**Identifying crystals that contain aluminium with a target Young's modulus**

The aim is to identify, from 10 crystals that contain aluminium, a crystal whose Young's modulus equals 188.81 GPa with a tolerance of 7.00 GPa. Candidates are calculated one after another with PET-MAD-S 1.6+D3(BJ) in UPET.

The volume per atom of each candidate, known from earlier calculations, is listed below.

```json
[
  {"candidate": "Al5As3P2 (I-4m2)", "volume per atom (Å³)": 21.6},
  {"candidate": "Al3SbAs2 (Imm2)", "volume per atom (Å³)": 24.6},
  {"candidate": "AlIn5P6 (Pm)", "volume per atom (Å³)": 24.4},
  {"candidate": "Al5AsN4 (I-4)", "volume per atom (Å³)": 12.2},
  {"candidate": "AlAgTeSe (I2_12_12_1)", "volume per atom (Å³)": 27.0},
  {"candidate": "Al4GaInAs6 (P3m1)", "volume per atom (Å³)": 23.4},
  {"candidate": "Al2PN (Pmc2_1)", "volume per atom (Å³)": 14.6},
  {"candidate": "Sc4AlGa2InN8 (Cm)", "volume per atom (Å³)": 10.5},
  {"candidate": "AlGa4Sb3AsP (Cm)", "volume per atom (Å³)": 25.3},
  {"candidate": "Al2Ga2InAs5 (R3m)", "volume per atom (Å³)": 23.6}
]
```

The choice of candidates is guided by the observation, from earlier results for crystals that contain aluminium, that a larger volume per atom tends to coincide with a lower Young's modulus.

1. The initial calculation, for Al4GaInAs6, returns a Young's modulus of 93.67 GPa.
2. As this falls short of the target, a crystal with a smaller volume per atom is chosen next: Al5As3P2, with 21.6 Å³, which gives 108.31 GPa.
3. A linear estimate from the last two results suggests that the target corresponds to a volume per atom near 11.7 Å³. The nearest remaining candidate is Al5AsN4, with 12.2 Å³, which yields 252.32 GPa.
4. A linear estimate based on the two latest results gives a volume per atom of about 16.3 Å³. The closest remaining crystal, Al2PN (14.6 Å³), yields 186.26 GPa.

The target is reproduced within the tolerance, and this crystal is accordingly selected.